### Finding a crystal with a chosen formation energy among crystals that contain zirconium

Which of 10 crystals that contain zirconium has a formation energy of -1.44 eV/atom, within 0.10 eV/atom? To find out, the formation energy was calculated for one candidate after another with PBE in CP2K. The table below lists the mean nearest-neighbour distance of each candidate, taken from earlier calculations.

| candidate | structure | mean nearest-neighbour distance (Å) |
|---|---|---|
| Sr2Zr2P3Cl3 | Amm2 | 2.68 |
| ZrSi2GeO8 | Cmm2 | 1.84 |
| ZrCu2WO6 | R-3 | 1.97 |
| ZrVSi2 | R-3m | 2.52 |
| ZrHfSiN4 | I2_12_12_1 | 1.84 |
| ZrHf2TiO8 | I-42m | 1.98 |
| ZrP2 | Pnma | 2.60 |
| ZrWC2 | P-6m2 | 2.24 |
| Sr2ZrSi2O8 | P4bm | 1.82 |
| Ba3ZrTi2O9 | P4/mmm | 2.19 |

The choice of candidates was guided by earlier results for crystals that contain zirconium, in which a larger mean nearest-neighbour distance is mostly accompanied by a higher formation energy.

1. I began with Ba3ZrTi2O9, which gives -3.14 eV/atom.
2. Since the result is too low, I moved to Sr2Zr2P3Cl3, whose mean nearest-neighbour distance is larger at 2.68 Å, and this gives -1.43 eV/atom.

The result is within the tolerance of the target, which means this is the crystal being looked for. The search took two runs.